On the net spin moment per atom of crystals that contain copper and the search for a target value

To identify which of 9 crystals that contain copper has a net spin moment per atom of 0.797 μB within 0.030 μB, we compute the net spin moment per atom of individual candidates sequentially with PBEsol in SIESTA. All calculations were performed on structures previously relaxed at the PBE level. The density of states near the Fermi level of each candidate, known from earlier calculations, is listed below.

| candidate | DOS within 0.2 eV of the Fermi level (states/eV per atom) |
|---|---|
| Ni2CuO3 (I4/mmm) | 0.6 |
| CdCu2SnO4 (P-3m1) | 0.6 |
| CoCu (WC type) | 1.1 |
| MnGaCu2Se4 (I-4) | 0.3 |
| CdCu2SiO4 (P-3m1) | 0.4 |
| In2CuSnO6 (P-6m2) | 0.2 |
| CoNiCu (P3m1) | 1.1 |
| Mg2CuO3 (Immm) | 0.5 |
| CuSn3O4 (P4/mmm) | 0.5 |

Earlier results for crystals that contain copper show that those with a higher density of states near the Fermi level mostly also have a larger net spin moment per atom. This tendency guides the choice of candidates. Calculation of the net spin moment per atom of In2CuSnO6, the first candidate, gives 0.104 μB. The result being too low, the search proceeds to CoCu, whose density of states near the Fermi level of 1.1 states/eV per atom is higher. It returns 0.794 μB. Its result meets the target of 0.797 μB, so this is the crystal that was looked for.